Calculations with HSE06 in the unnamed code are used to find, among 9 ruthenium-doped crystals that contain oxygen, a crystal whose change in volume per atom equals 1.9 % to within 0.1 %. Only one candidate is calculated at a time. The candidates are listed below together with their distance to the site's neighbours, taken from earlier calculations.

| candidate | crystal structure | defect | mean distance to neighbours (Å) |
|---|---|---|---|
| LiLa2FeO6 | R-3 | Ru-doped, cell of 40 atoms | 1.9231 |
| LiNbO3 | R-3 | Ru-doped, cell of 40 atoms | 1.9514 |
| ZrO2 | P4_2/nmc | Ru-doped, cell of 48 atoms | 1.9492 |
| IrO2 | P4_2/mnm | Ru-doped, cell of 24 atoms | 1.9571 |
| HfSiO4 | I4_1/amd | Ru-doped, cell of 48 atoms | 1.8390 |
| Ta2O5 | Cmmm | Ru-doped, cell of 28 atoms | 1.9346 |
| KNbO3 | Amm2 | Ru-doped, cell of 40 atoms | 1.9735 |
| Al2O3 | R-3c | Ru-doped, cell of 70 atoms | 2.0174 |
| SnO2 | P4_2/mnm | Ru-doped, cell of 24 atoms | 1.9974 |

The choice of the next candidate was guided by earlier results for ruthenium-doped crystals that contain oxygen, according to which the change in volume per atom mostly falls as the distance to the site's neighbours rises.

Starting with Ru-doped LiNbO3, a value of -0.8 % is obtained. Since the value is too low, the search moves to a smaller distance to the site's neighbours. For Ru-doped LiLa2FeO6, with 1.9231 Å, 1.9 % is obtained. This is within the tolerance of the target, 1.9 %, and this crystal is therefore identified as the one sought. The search ended after two runs.